## Setting the biaxial strain in its plane to reach a target film height in TiSnS4 (single layer)

We sought the biaxial strain in its plane at which the film height of TiSnS4 (single layer) reaches 2.83 Å, within 0.01 Å. The film height was calculated with PET-MAD-S 1.6 in UPET 0.3.1. Only -2.4, -1.2, 0, +1.2 and +2.4 % are available as settings for the runs.

The run at 0 % gives 2.90 Å. Too high. The next run, at +1.2 %, shows which way to go: it gives 2.86 Å. The linear estimate is +2.1 %. The nearest setting we can use is +2.4 %. It gives 2.83 Å. The result is close enough to 2.83 Å, so no further runs were needed.